Runs with PBEsol in FLEUR are used to find the pressure at which ZnSe (zinc blende) reaches a minimum direct gap of 1.29 eV. A deviation of up to 0.01 eV is accepted. Structure relaxation was done separately, with r2SCAN. We can run at 0, 0.5, 1 and 2 GPa. No other settings are possible.

First run: at 1 GPa, the value is 1.24 eV.

This lies below the target. A second run at 0.5 GPa should show which way to go. It yields 1.21 eV.

A linear estimate from the last two runs points to about 1.83 GPa. We run at 2 GPa, the closest setting available. The result is 1.29 eV.

The result lies within the tolerance. No further runs are needed.

The runs appear below in the order in which they were carried out.

```
pressure (GPa),minimum direct gap (eV)
1,1.24
0.5,1.21
2,1.29
```